### Screening of crystals that contain zinc with respect to band gap

Which of 16 crystals that contain zinc has a band gap of 1.95 eV, within 0.10 eV, was determined by calculating the band gap of the candidates one by one with WC in SIESTA 5.4.2.

Values of the mean nearest-neighbour distance are available from earlier calculations for all candidates and are collected in the following table.

| candidate | mean nearest-neighbour distance (Å) |
|---|---|
| NbZn3 (Cu3Au type) | 2.7344 |
| MgZn2CdTe3Se (Pm) | 2.6144 |
| YZn5 (P6/mmm) | 2.6277 |
| Zn2SeS (R-3m) | 2.5678 |
| Zn3CdSeS3 (P3m1) | 2.3819 |
| MgZnCd2O4 (Pm) | 2.0333 |
| ZnNi (P4/mmm) | 2.4746 |
| Mg2ZnCuO4 (R3m) | 2.1127 |
| HfZn2SnO6 (R3) | 2.0156 |
| BaSrZn2O4 (Amm2) | 2.1437 |
| Lu2Zn3In3 (Pmm2) | 2.8552 |
| MgZn2CdO4 (I-42m) | 2.0062 |
| ZnGeO2 (Pmc2_1) | 1.9049 |
| ZnSiN2 (Pna2_1) | 1.8186 |
| Mg2ZnGeO4 (R3m) | 2.1572 |
| Mg3Zn5O8 (Pm) | 1.9467 |

Candidates were selected with the help of earlier results for crystals that contain zinc, which show that a larger mean nearest-neighbour distance mostly coincides with a smaller band gap.

The first candidate was MgZn2CdO4, for which a band gap of 0.90 eV was obtained. The value being below the target, the next candidate was ZnSiN2, which has a smaller mean nearest-neighbour distance (1.8186 Å). It gave 3.59 eV. According to a linear estimate, the target corresponded to a mean nearest-neighbour distance of about 1.9330 Å. The next candidate was Mg3Zn5O8 (1.9467 Å), which gave 1.59 eV. A straight line through the last two results put the target at a mean nearest-neighbour distance of about 1.9236 Å. Of the candidates left, ZnGeO2 came nearest, at 1.9049 Å, and gave 1.95 eV. With this value, the crystal sought was found, and no further candidates were examined.